Here I determine, with PBEsol calculations in Quantum ESPRESSO 7.5, the biaxial strain in the (0001) plane at which LiI (wurtzite) has a density of 3.55 g/cm³ within 0.01 g/cm³. Runs were possible only at -2.25, -1.5, -0.75 and 0 %, so the answer is limited to these settings.

Starting at 0 %, I get 3.50 g/cm³.

The value so far is too low. Since stretching a crystal usually lowers its density, I moved to -1.5 %, which gave 3.55 g/cm³.

This is within the tolerance, so I stopped after two runs.